Finding the right biaxial strain in the (0001) plane for a chosen maximum atomic spin moment in ZrMn2Ru4Mo (R-3m)

The goal is a maximum atomic spin moment of 3.214 μB for ZrMn2Ru4Mo (R-3m), give or take 0.005 μB. The question is what biaxial strain in the (0001) plane gets there. We use PBEsol calculations in GPAW to find out. Runs were possible at a fixed set of settings only. These were -1.5, -0.75, 0, +0.75 and +1.5 %.

The first run is at 0 %. It gives 3.257 μB. The result is above the target. We need a second point to learn the direction. At +0.75 %, we get 3.280 μB.

A linear estimate puts the target at roughly −1.40 %. We try −1.5 %, the nearest setting, and get 3.211 μB. The target is reached, and the search ends after three runs.